Calculations with HSE06 in the unnamed code are used to determine the share of K replaced by Rb at which KNbO3 (R3m) reaches a density of 5.36 g/cm³, allowing a deviation of 0.06 g/cm³. Calculations are available only at 0, 33.3, 66.7 and 100 %, so the answer can be given only in terms of these settings.

The search begins at 0 %, where the calculation yields 4.61 g/cm³. The opening run used a setting at the limit of the range, and its value turned out to be too low. This left only one side of the range open, so the search moved on to 66.7 %, where the value was 5.21 g/cm³. This is closer to the target but still short of it, and the search therefore continues in the same direction at 100 %, which yields 5.49 g/cm³. At this point the search stops without success. The results for 66.7 % and 100 % enclose the target of 5.36 g/cm³, yet these neighbouring settings both miss the tolerance. Of the two, 100 % comes closest with 5.49 g/cm³, and a linear estimate between them puts the target at approximately 85 %.